Runs with r2SCAN in VASP 6.6.1 are used to find the biaxial strain in the (001) plane at which the Fermi velocity of Fe2Co (Fmmm) equals 5.420 ×10⁵ m/s within 0.010 ×10⁵ m/s. Before these calculations, the crystal structures had been relaxed with PBE. Calculations are available only at the following settings: -3, -2, -1 and 0 %.

A first calculation at 0 % yields 5.352 ×10⁵ m/s. Starting at an extreme setting gave a value below the target. The remaining candidates therefore all lie on one side, and −1 % is tried next. The result is 5.416 ×10⁵ m/s. With this value inside the tolerance, no further runs are needed.